The question addressed here is which share of Si replaced by Sn gives Si (diamond) a mean nearest-neighbour distance of 2.841 Å, to within 0.020 Å. Runs are carried out with PBEsol in SIESTA. The available runs are restricted to 0, 37.5, 62.5, 75 and 100 %.

A first calculation at 62.5 % returns 2.652 Å.

This is below the target, and a single run does not show which way to move, so a second run is made at 37.5 %. It gives 2.481 Å.

The last two points, joined by a straight line, meet the target at around 90 %. Taking the nearest available setting, 100 %, the result is 2.844 Å.

That lies within tolerance of the target of 2.841 Å, and the search stops after three runs.